Which of the crystals of space group P-43m has the wanted minimum optical phonon frequency?

Consider 13 crystals of space group P-43m. Using LDA in GPAW, we calculate the minimum optical phonon frequency candidate by candidate until one reaches 70.6 cm⁻¹ within 10.0 cm⁻¹.

For each candidate, the bulk modulus has been calculated before, and we gather these values in the table below.

| candidate | bulk modulus (GPa) |
|---|---|
| SnC7 | 300 |
| Na2Ca3Te4 | 22 |
| Na2Cd3Te4 | 34 |
| InB3N4 | 295 |
| Al4AsP3 | 87 |
| In4SbP3 | 62 |
| Al4As3P | 79 |
| NbAg3S4 | 35 |
| Si7Ge | 94 |
| Cu3SbTe4 | 59 |
| TaSi3Ge4 | 82 |
| Na2Mg3Te4 | 30 |
| Cu3AsSe4 | 80 |

Among crystals of space group P-43m, earlier results show that a higher bulk modulus mostly goes with a higher minimum optical phonon frequency. This trend helps us decide which candidate to try next.

First we calculate Na2Cd3Te4 and obtain a minimum optical phonon frequency of 38.0 cm⁻¹. This is too low, so we turn to a crystal with a higher bulk modulus: In4SbP3, whose bulk modulus is 62 GPa. It gives 54.6 cm⁻¹. A linear estimate from the last two points places the target at a bulk modulus of roughly 89 GPa. We therefore take Al4AsP3 (87 GPa), the nearest of those left, and obtain 115.3 cm⁻¹. Since the result is too high, we choose Al4As3P, whose bulk modulus of 79 GPa is lower. The calculation gives 96.0 cm⁻¹. Having completed four runs, we can state the outcome of the exercise. The rule of the search, read against the results obtained, requires a bulk modulus between 62 GPa and 79 GPa if the crystal is to reach 70.6 cm⁻¹. Since none of the remaining candidates has a bulk modulus in that range, the search stops here without a match, the nearest result being 54.6 cm⁻¹ for In4SbP3.